## Adjustment of biaxial strain in the (001) plane to obtain a prescribed volume per atom for WMoO6 (P4mm)

The target is a volume per atom of 14.59 Å³ for WMoO6 (P4mm), with an accepted deviation of 0.02 Å³. The required biaxial strain in the (001) plane is found from a series of PBE calculations in VASP 6.6.1. Only the settings -1.2, 0, +1.2 and +2.4 % are available for runs.

The search is started at 0 %, where 14.44 Å³ is found.

Because stretching a crystal usually gives it more volume and the current value is too low, +2.4 % is chosen for the next run. It yields 14.79 Å³.

From a linear estimate based on the last two results, the target is expected near +1.0 %. The closest setting that can be used is +1.2 %, where 14.59 Å³ is obtained.

This is within the tolerance around the target of 14.59 Å³, and the search is ended after three runs.

The runs are summarized in the following table in chronological order.

```
strain (%),volume per atom (Å³)
0,14.44
2.4,14.79
1.2,14.59
```